# The band gap of crystals that contain bismuth: a search for a target value

Out of 11 crystals that contain bismuth, we look for a crystal whose band gap comes to 0.319 eV, allowing 0.070 eV. Its band gap is computed candidate by candidate with PBEsol in FLEUR MaX-R8.1. Before these calculations, the crystal structures had been relaxed with a different method, namely HSE06. Each candidate's mean atomic mass, known beforehand, appears in the table that follows.

| candidate | mean atomic mass (u) |
|---|---|
| Li9BiSb2 (Immm) | 42.9 |
| Ca8Bi3SbO2 (Amm2) | 78.7 |
| GaWBiO6 (P312) | 62.1 |
| Ca8Bi3AsO2 (Amm2) | 75.3 |
| Bi2TeO2 (I4/mmm) | 115.5 |
| Bi4TeSO4 (Cmmm) | 106.0 |
| Bi2SeO2 (I4/mmm) | 105.8 |
| Ba2BiSbO6 (R-3) | 70.1 |
| YBiSeO2 (Cmcm) | 81.8 |
| Ba2TaBiO6 (C2/m) | 76.1 |
| SrBiAsO6 (P312) | 51.9 |

Among crystals that contain bismuth, a higher mean atomic mass has mostly gone together with a smaller band gap in earlier results, and the search uses this to decide which candidate to try. The search begins with Ba2BiSbO6, which yields 1.902 eV. Being above the target, the result points toward a higher mean atomic mass, so we calculate Bi2TeO2 (115.5 u) and find 0.000 eV. Drawing a straight line through the two latest results, we expect the target near a mean atomic mass of 107.9 u. The closest remaining candidate is Bi4TeSO4 (106.0 u), which yields 0.223 eV. The linear estimate based on the two most recent results is a mean atomic mass of about 101.9 u. Bi2SeO2 comes closest among the remaining crystals, at 105.8 u, and gives 0.401 eV. The results gathered so far, read alongside the rule that steered the search, point to a mean atomic mass somewhere between 105.8 u and 106.0 u for the crystal we are looking for. None of the remaining candidates lies in that range, so the search stops here. Of all the crystals computed, Bi2SeO2 came nearest, at 0.401 eV.